At which strain along [110] under uniaxial stress does GaPd5As (P4/mmm) reach a volume per atom of 15.958 Å³, within 0.004 Å³? We answer this with SevenNet-l3i5 calculations in SevenNet. Any run has to use one of -1, -0.5, 0, +0.5 and +1 %.

The first run, at 0 %, gives 15.918 Å³.

The value so far is too low. Since stretching a crystal usually gives it more volume, the next run uses +1 %, which gives 15.959 Å³.

This lies within the tolerance of the target, so the search ends after two runs.